The target is a mean nearest-neighbour distance of 2.6413 Å for AlRe3 (Fm-3m), within 0.0030 Å. The setting to vary is share of Re replaced by V. Each run uses LDA in VASP. The settings at which a calculation may be performed are restricted to 0, 33.3, 66.7 and 100 %.

A first calculation at 33.3 % gives 2.6166 Å. Too low so far. One point cannot show the trend. The next run is at 66.7 %, and it gives 2.5878 Å. A linear estimate from the last two runs points to about 5 %. The run at 0 % is the nearest possible. Its value is 2.6406 Å. This is within the tolerance. The search ends here.